**Locating the volume per atom at which PbSe (CsCl type) attains a given pressure**

The volume per atom at which the pressure of PbSe (CsCl type) attains -6.3 GPa, within 0.4 GPa, was located by means of PBEsol calculations in VASP. Runs are available at 24.967, 25.24, 25.472, 25.644, 25.816, 26.014, 26.618, 27.097, 27.471, 27.64, 28.957, 30.059 and 31.254 Å³ and at no other settings.

An initial calculation at 25.816 Å³ returned -0.9 GPa.

The next setting, 28.957 Å³, was selected on physical grounds: the value so far was too high, and a smaller volume means a higher pressure. This run gave -5.5 GPa.

The last step moved in the right direction but not far enough, so the next calculation was made further on, at 30.059 Å³. It gave -6.6 GPa.

The result is within the tolerance, and no further runs were needed. In total the search took three runs.